## A crystal with the target change in volume per atom among indium-doped crystals

The question is which of 11 indium-doped crystals reaches a change in volume per atom of -0.9 % within 0.2 %. Each candidate gets its own GFN1-xTB calculation in tblite.

Earlier calculations give the following distance to the site's neighbours for the candidates:

```
candidate  crystal structure                                                               defect  mean distance to neighbours (Å)
Si2GeN4                   Pm                                           In-doped, cell of 28 atoms                           2.1000
Si2Ge3Sn               I-4m2                                           In-doped, cell of 30 atoms                           2.6809
Al5B2P7                 Imm2                                           In-doped, cell of 28 atoms                           2.5731
GeSn                    R-3m                                           In-doped, cell of 28 atoms                           2.7167
AlGa3O6                   R3                                           In-doped, cell of 40 atoms                           2.2099
Si3Ge11                  R3m                                           In-doped, cell of 42 atoms                           2.7037
Ge6SnC                  P3m1                                           In-doped, cell of 32 atoms                           2.4119
BP               zinc blende                                           In-doped, cell of 54 atoms                           2.3825
LiCdC12               P6/mmm                                           In-doped, cell of 56 atoms                           3.4441
Ga4SbAs3                P3m1                                           In-doped, cell of 32 atoms                           2.7090
SiGe3                   C2/m  In-doped, +1% biaxial strain in the (11-20) plane, cell of 32 atoms                           2.6642
```

Earlier results for indium-doped crystals show that those with a larger distance to the site's neighbours mostly have a smaller change in volume per atom. I use this to guide the choice.

1. The first run, on In-doped Ga4SbAs3, gives 0.0 %.
2. Too high, so I move to a larger distance to the site's neighbours and pick In-doped GeSn (2.7167 Å). The result is -0.9 %.

So this is the one, found after two runs.